This search goes through 12 crystals of space group Cmcm to find one with a maximum zone-centre phonon frequency without LO shift of 173 cm⁻¹ within 30 cm⁻¹. The calculations use PBEsol in VASP, one crystal at a time.

The mean atomic mass of each candidate is already known and is listed in the following table.

```
candidate,mean atomic mass (u)
TlAg2I3,133.47
TaSbO5,54.67
VAlO4,23.65
SrPd,97.02
BaO2,56.44
Na2TeO4,33.94
YGa,79.31
YSi,58.50
MgWO4,45.36
KCuO2,33.66
MgMoO4,30.71
VGaO4,30.78
```

In earlier results for crystals of space group Cmcm, crystals with a higher mean atomic mass were mostly found to have a lower maximum zone-centre phonon frequency without LO shift. This is taken into account when selecting the next candidate.

For YGa, the first crystal calculated, the result is 205 cm⁻¹. That is above the target, so we choose SrPd, whose mean atomic mass of 97.02 u is higher. It gives 153 cm⁻¹. It matches the target of 173 cm⁻¹ within the tolerance, and the search stops after two runs.